We look for the pressure that brings the mean nearest-neighbour distance of Ca2VN3 (C2/c) to 1.9856 Å (tolerance 0.0010 Å), calculating with PBEsol in the unnamed code. Keep in mind that runs are restricted to 0, 2, 4 and 6 GPa.

The search begins at 2 GPa, with a result of 1.9777 Å. So far the result is too low. We know that pressure usually brings the atoms closer together. That points to 0 GPa, which gives 1.9858 Å. That is within the tolerance, so the search stops here.